Among 14 crystals of space group Amm2, a crystal with a density of states near the Fermi level of 0.401 states/eV per atom (tolerance 0.040 states/eV per atom) is sought. Each candidate is calculated separately with TPSS in VASP. Structures used in these calculations had been relaxed with r2SCAN. The following table gives the mean atomic mass of every candidate, which is available in advance.

```
candidate    mean atomic mass (u)
PtWMo2                     142.71
Ti3CoPd2Ge3                 70.36
TiWMoSi3                    68.65
Mo2Si3Ge                    58.13
Zr3CoPd2Ge3                 84.81
WMoSi3Ge                    72.78
Ta3CoPd2Ge3                114.72
La2SiGe                     94.63
TaVWN3                      76.29
Nb2PtW                     141.18
TaNb4N5                     62.26
AlInBi2                    139.94
PtWMoSi3                    93.19
La2InSi                    105.18
```

In earlier results for crystals of space group Amm2, crystals with a higher mean atomic mass mostly also had a higher density of states near the Fermi level, and this is used to direct the search.

The first candidate is La2InSi. Its density of states near the Fermi level is 1.019 states/eV per atom. To lower the result, Mo2Si3Ge is chosen, whose mean atomic mass is lower (58.13 u). Its value is 0.087 states/eV per atom. A straight line through the last two results puts the target at a mean atomic mass of about 73.98 u. Of the remaining candidates, WMoSi3Ge (72.78 u) comes nearest. It gives 0.090 states/eV per atom. To raise the result, PtWMoSi3 is chosen, whose mean atomic mass is higher (93.19 u). Its value is 0.697 states/eV per atom. Linear estimate: target at mean atomic mass ≈ 83.24 u. Nearest remaining candidate: Zr3CoPd2Ge3, mean atomic mass 84.81 u. Result: 0.703 states/eV per atom. The outcome for Zr3CoPd2Ge3 does not follow the rule of thumb, so mean atomic mass cannot be the only relevant quantity. The search continues with the remaining candidates. Since the value exceeds the target, the search moves to a lower mean atomic mass. TaVWN3, at 76.29 u, gives 0.422 states/eV per atom. The search is complete: the crystal sought has been identified after six runs.